For Cd3Br4F2 (I4/mmm), which pressure gives a lattice parameter a of 7.74 Å? A result within 0.02 Å counts. We find out with PBE in CP2K. Only a fixed set of settings can be run: 0, 1.5, 3 and 4.5 GPa.

At 1.5 GPa, the first run gives 7.97 Å.

The last value was too high. Since pressure usually shortens the lattice parameters, the right move is toward 4.5 GPa. The result there is 7.74 Å. That falls within the tolerance. We are done after two runs.